### Formation energy across crystals of space group Immm: search for a target value

Goal: a formation energy of -2.907 eV/atom (tolerance 0.100 eV/atom) among 8 crystals of space group Immm. Method: r2SCAN in VASP 6.6.1, one candidate per run.

Earlier calculations provide the volume per atom for all candidates. I list them here.

```
candidate  volume per atom (Å³)
Ni2Mo                     12.05
Mg3Hg2O5                  11.74
Zr3SiO8                   11.53
BaMg2O3                   13.17
KNi2Sb2P2                 22.32
NbW3Si8                   13.69
Ti2NbWO8                  11.00
OsP2                      15.16
```

For crystals of space group Immm, earlier results show that a larger volume per atom mostly goes with a higher formation energy, and I choose the next candidate on that basis.

Starting candidate: NbW3Si8, result -0.336 eV/atom. To bring the value down, I picked Ti2NbWO8, with a smaller volume per atom (11.00 Å³), and got -2.866 eV/atom. This is the crystal the search was meant to find, and no further candidates need checking.